Selecting among crystals of space group P2_1/m a crystal with a prescribed formation energy

Using PBE+D3(BJ) in GPAW, the formation energy is calculated for one candidate after another, in order to find which of 11 crystals of space group P2_1/m reaches −1.4370 eV/atom within 0.0500 eV/atom.

The mean nearest-neighbour distance of each candidate is known from earlier calculations and is listed below.

```
candidate   mean nearest-neighbour distance (Å)
HfSeS                                    2.5773
CdHgBr2Cl2                               2.7181
InSbTe2Se                                2.8670
MgCdI4                                   2.7629
CuSbSe2                                  2.5397
ZrS3                                     2.3419
MgHgI4                                   2.7738
ZrSeS                                    2.5871
ScSbTe2Se                                2.7692
HfTiBr2N2                                2.2394
TiSeS                                    2.4485
```

The choice is guided by earlier results for crystals of space group P2_1/m: where the mean nearest-neighbour distance is larger, the formation energy is mostly higher as well.

The first crystal calculated is TiSeS, with a result of −1.2763 eV/atom. Since the value is too high, a candidate with a smaller mean nearest-neighbour distance is chosen, namely ZrS3 (2.3419 Å). The calculation gives −1.4083 eV/atom. As this agrees with the target value of −1.4370 eV/atom within the tolerance, this crystal is the one sought.